Which biaxial strain in the (0001) plane gives W2TeSe3 (P3m1) the in-plane stress we want?

Calculations with optB88-vdW, run in CP2K 2026.2, are used here to find the biaxial strain in the (0001) plane that brings the in-plane stress of W2TeSe3 (P3m1) to 2.908 GPa within 0.600 GPa. Not every setting is open to calculation. Runs can be carried out at -3, -1.5, +1.5 and +3 % only.

A first calculation is made at -3 %. It returns -6.623 GPa.

The result so far is too low, and physics points the way: more stretching needs more tensile stress. Moving accordingly to +1.5 % gives 2.795 GPa.

With that, the target of 2.908 GPa is met within the tolerance after two runs.